The aim is to find, among 12 crystals of space group Pmm2, a crystal whose effective electron mass is 0.128 mₑ to within 0.030 mₑ. The effective electron mass was computed with r2SCAN in VASP, one candidate at a time.

From earlier calculations, the band gap of each candidate is known. We list these values here.

```
candidate      band gap (eV)
KScSn2O6               2.274
TiSi2Ge4SnO16          2.198
Zr3HfO8                4.682
KLaHf2O6               4.110
ZrSn2Pb3O9             2.497
AlIn5P6                1.364
Zn4TeSe2S              1.498
KLaTi2O6               2.234
Al3SbAsP               0.999
KLaZr2O6               3.752
CaSn2PbO6              2.175
AlIn5As2P4             0.998
```

In earlier results for crystals of space group Pmm2, the band gap and the effective electron mass mostly rise together, so that a larger band gap goes with a larger effective electron mass. We use this to pick candidates.

1. We started with KScSn2O6, which gives 0.322 mₑ.
2. Too high a value calls for a smaller band gap. The next candidate is Zn4TeSe2S, at 1.498 eV, and it gives 0.135 mₑ.

That matches the target of 0.128 mₑ, so this is the crystal sought, found after two runs.